For B2AsN (P-4m2), we look for the biaxial strain in the (001) plane at which the density equals 4.93 g/cm³ to within 0.01 g/cm³. Each run uses HISS in the unnamed plane-wave code. Only the settings 0, +0.5, +1 and +1.5 % can be computed, and the search is restricted to them.

Starting from +1 %, the calculation returns 4.86 g/cm³.

The value so far is too low. Since stretching a crystal usually lowers its density, the next run moves to 0 %. It gives 4.94 g/cm³.

That meets the target of 4.93 g/cm³ within the tolerance. The search ends after two runs.

Between the calculated points, 4.93 g/cm³ itself would fall at roughly +0.125 %.